We look for the pressure that brings the volume per atom of CoAg (R-3m) to 13.772 Å³, within 0.030 Å³, using EAM calculations in LAMMPS 22 Jul 2025. Only the settings 0, 2, 4, 6 and 8 GPa are available for runs.

The search starts at 8 GPa, which gives 13.630 Å³.

So far the value is too low, and pressure lowers the volume per atom. Hence the next run uses 6 GPa. Result: 13.784 Å³. That is within the tolerance. The search stops here, after two runs.